### Screening crystals of space group Pm for a given density

I looked for a crystal among 10 crystals of space group Pm with a density of 9.69 g/cm³, within 0.08 g/cm³, calculating the density for one candidate at a time with r2SCAN in VASP 6.6.1.

The following table lists the mean atomic mass of each candidate, which was known before the search.

<table>
<tr><th>candidate</th><th>mean atomic mass (u)</th></tr>
<tr><td>GaAlN2</td><td>31</td></tr>
<tr><td>Al2InP2N</td><td>41</td></tr>
<tr><td>Zr3TiSi4</td><td>54</td></tr>
<tr><td>Al3GaPN3</td><td>28</td></tr>
<tr><td>SiGe2Sn3N8</td><td>46</td></tr>
<tr><td>Ga2InAs3</td><td>80</td></tr>
<tr><td>In3B5As8</td><td>62</td></tr>
<tr><td>Ga4SbAs3</td><td>78</td></tr>
<tr><td>Ba2SrTi3O9</td><td>43</td></tr>
<tr><td>Ni3PtGe4</td><td>83</td></tr>
</table>

Earlier results for crystals of space group Pm show that those with a higher mean atomic mass mostly have a higher density. I used this to guide the choice of the next candidate. Starting with GaAlN2, I obtain 4.75 g/cm³. Since the result falls short of the target, the next candidate has a higher mean atomic mass. I took Ni3PtGe4 (83 u) and obtained 9.73 g/cm³. The search therefore ends here, with this crystal as the one sought.